The target is an ionisation energy of 5.111 eV for Ag2O (Pn-3m), with a tolerance of 0.020 eV. The setting varied is thickness of a film with (111) faces. Each run is a PBE+D3(BJ) calculation in CP2K. All calculations start from structures that had been relaxed with PBEsol. No setting other than 5.4, 8.1, 10.9 and 13.6 Å is open for a run.

The first run, at 13.6 Å, gives 4.938 eV. The first run sat at the edge of the available settings. It came out too low. Settings on only one side are left to try. The run with 10.9 Å gives 5.032 eV. Still short of the target, though the last step helped. The search goes on to 8.1 Å. There the value is 5.120 eV. This lies close enough to the target of 5.111 eV. The search stops after three runs.